For GaInTeSe (single layer), the question is which biaxial strain in its plane gives a band gap of 0.583 eV, within 0.020 eV. Calculations with PBE, run in FLEUR, are used to answer it. Before these calculations, the structures had been relaxed with another method, PBEsol. Keep in mind that runs exist only for -1.2, 0, +1.2 and +2.4 %, so the answer must be one of these settings.

The first run, at -1.2 %, gives 0.394 eV. Run one used an extreme setting and fell short of the target. With only one direction left to try, 0 % came next and gave 0.454 eV. A linear estimate from the last two results puts the target near +2.6 %. We run the closest available setting, +2.4 %, and obtain 0.614 eV. Since the target falls between the values at 0 % and +2.4 %, we try +1.2 %, which lies between them, and obtain 0.529 eV. No available setting meets the target. Of the neighbouring settings +1.2 % and +2.4 %, whose results bracket 0.583 eV, neither is close enough, and +2.4 % comes nearest with 0.614 eV. Linear interpolation between them puts the target at about +2.0 %.